Our goal here: a volume per atom of 37.4 Å³ for In2BiSb (R3m), within 0.1 Å³, by choosing the right biaxial strain in the (0001) plane. All runs are done with PBE+D3(BJ) in CP2K. The available settings are -1.6, -0.8, 0, +0.8 and +1.6 %. Nothing in between can be computed.

At 0 %, our first calculation gives 37.0 Å³. A value that is too low has to be corrected, and because stretching a crystal usually gives it more volume, the correction means going to +1.6 %. That run gives 37.7 Å³.

Drawing a straight line through the last two results, the target lies near +0.91 %. The nearest available setting, +0.8 %, gives 37.4 Å³. That is close enough to 37.4 Å³, and the search ends after three runs.